**Finding the biaxial strain in the (100) plane that gives Ni4SiGe3 (Pm) a chosen density**

Using PBEsol in VASP, we search for the biaxial strain in the (100) plane at which the density of Ni4SiGe3 (Pm) equals 7.63 g/cm³, give or take 0.01 g/cm³. Calculations are available only at 0, +1, +2 and +3 %, so the answer has to be one of these settings.

A first calculation at 0 % yields 7.80 g/cm³.
Because stretching a crystal usually lowers its density and the current value is too high, the search moves to +2 %. The result there is 7.64 g/cm³.
This is within the tolerance, so the search ends here.